At which biaxial strain in the (100) plane does PtSnS4 (P2/m) attain a minimum direct gap of 2.004 eV, within a tolerance of 0.030 eV? Calculations with HSE06@PBE in GPAW are used to answer this. All calculations were performed on structures that had been relaxed beforehand with PBE+D3(BJ). Runs can be carried out at -2, -1, 0, +1 and +2 % only.

The search begins at 0 %, where the result is 1.693 eV.
The result lies below the target. To establish which way the value moves, a further run is made at +1 %. It yields 1.536 eV.
On a linear estimate from the last two runs, the target lies near -2.0 %. The closest setting available is -2 %, and the result there is 2.011 eV.
The result matches the target within the tolerance, and the workflow stops after three runs.